The workflow varies the strain along [001] under uniaxial stress for AlN (zinc blende). It stops when the calculated uniaxial stress is within 0.4 GPa of 4.3 GPa. All runs use r2SCAN in the unnamed code. Calculations are restricted to the settings -2, -1, +1 and +2 %.

Run one uses −2 %. It yields −3.6 GPa. The value so far is too low. Since more stretching needs more tensile stress, the next setting is taken from the side this points to. That setting is −1 %. It gives −1.9 GPa.

The linear estimate through the two latest points is +2.6 %. Rounded to an available setting, this is +2 %. The calculation there gives 4.2 GPa. The result matches the target of 4.3 GPa within the tolerance. No further runs are needed.